This search targets a volume per atom of 11.71 Å³ (within 0.01 Å³) for ZrHfN2 (C2/m), varying the biaxial strain in the (001) plane. All runs use PET-OMAD-S in UPET. Runs can be performed at -1, -0.5, 0, +0.5 and +1 %, but not at any intermediate setting.

Starting at 0 %, we obtain 11.58 Å³. Given that stretching a crystal usually gives it more volume, we step from a result that is too low to +1 %. There we find 11.71 Å³. This lies within the tolerance, which completes the search.